**What thickness of a film with (001) faces brings NbSi2 (I4/mmm) to the wanted surface energy**

At which thickness of a film with (001) faces does the surface energy of NbSi2 (I4/mmm) reach 1.584 J/m², within 0.009 J/m²? Calculations with PW91 in VASP 6.6.1 answer this. Calculations can only be carried out at the following settings: 4.1, 8.2, 12.2 and 16.3 Å.

The search begins with a run at 4.1 Å, which gives 1.754 J/m². Next comes 8.2 Å, which gives 1.620 J/m². It is chosen because the first run, made at the extreme setting, gave a value that was too high, so only settings on the opposite side are left to try. We are moving the right way but have not arrived yet, so we continue to 12.2 Å. The result is 1.601 J/m². The result improved without reaching the target. Continuing in the same direction to 16.3 Å yields 1.578 J/m². This is within the tolerance of the target, so the search ends here.